The task is to find the pressure at which TaNbV2Si4 (Pmmm) has a lattice parameter a of 3.365 Å, to within 0.003 Å. The lattice parameter a is calculated with PBEsol in GPAW. Calculations can only be carried out at the following settings: 0, 4, 8 and 12 GPa.

The search begins with a run at 0 GPa, which gives 3.385 Å. It is known that pressure usually shortens the lattice parameters. Since the value so far is too high, this points the search toward 4 GPa, and that setting gives 3.363 Å. This is within the tolerance of the target, so the search ends here. The exact value of 3.365 Å would lie at about 3.64 GPa, by interpolation between the runs.